For Rh (fcc), the density of states near the Fermi level depends on the pressure. Runs with PBEsol in SIESTA 5.4.2 are used to find where it equals 1.20 states/eV per atom, within 0.01 states/eV per atom. The settings open to calculation are 0, 5, 10 and 15 GPa.

A first calculation at 0 GPa gives 1.27 states/eV per atom. With the first run at the edge of the range and its value too high, one side of the range is closed. The next run is at 5 GPa. Its value is 1.23 states/eV per atom. A linear estimate from the last two runs puts the target near 8.8 GPa. We run at 10 GPa, the closest available setting, and obtain 1.20 states/eV per atom. The result falls within the tolerance around the target. The search is complete after three runs.